Here we search for the biaxial strain in the (0001) plane that brings the density of Li2TaNbO6 (R3) to 5.634 g/cm³ within 0.020 g/cm³, using PET-MAD-S 1.6 in UPET. The available settings are -1.2, 0, +1.2 and +2.4 %, and no others can be used for a run.

We start at 0 % and obtain 5.752 g/cm³.

At this point the value is too high. Recall that stretching a crystal usually lowers its density. Following this, we move to +2.4 %, which gives 5.516 g/cm³.

A linear estimate from the last two runs puts the target near +1.2 %. We run at +1.2 %, the closest available setting, and get 5.635 g/cm³.

Since this lies within the tolerance, we stop here.